# Which biaxial strain in the (001) plane gives SnO (P4/nmm) the wanted density

I looked for the biaxial strain in the (001) plane at which the density of SnO (P4/nmm) comes to 6.52 g/cm³, within 0.03 g/cm³, using PBE+D3(BJ) in VASP 6.6.1. The setup allows runs at -3, -1.5, 0, +1.5 and +3 % and at no other settings.

The first setting is −3 %. The result is 6.70 g/cm³.

The value so far is too high. Since stretching a crystal usually lowers its density, the next run was −1.5 %, which gave 6.54 g/cm³.

That is within the tolerance of the target, so the search ends here.